# Setting the lattice parameter c of MgO (P6_3/mmc) through the pressure

Using PBEsol in VASP 6.6.1, I looked for the pressure that brings the lattice parameter c of MgO (P6_3/mmc) to 4.1562 Å, to within 0.0060 Å. Keep in mind that we can run it at 0, 4, 8, 12 and 16 GPa, and at no other setting.

The first run was at 12 GPa, with a result of 4.0919 Å.

Up to now the value is too low. It is known that pressure usually shortens the lattice parameters. Following that, the search moves on to 4 GPa, where the result is 4.1536 Å.

This result is close enough to 4.1562 Å, so no further runs are needed. The search took two runs in total.